**Finding the strain along [100] under uniaxial stress that gives Zn2CdO3 (Cm) a target density**

To find the strain along [100] under uniaxial stress that brings the density of Zn2CdO3 (Cm) to 5.832 g/cm³ (within 0.004 g/cm³), I ran a series of CHGNet 0.3.0 calculations with the chgnet package. The settings available are -1.5, 0, +1.5 and +3 %. No other values can be run.

The run at -1.5 % is the starting point, and it yields 5.858 g/cm³. At this point the result is too high. The physics helps here: stretching a crystal usually lowers its density. So +1.5 % is the sensible next step, and it returns 5.803 g/cm³.

Fitting a straight line to the last two runs suggests -0.1 %. The closest setting on offer is 0 %, and the result is 5.830 g/cm³. That is within the tolerance, so the search stops here.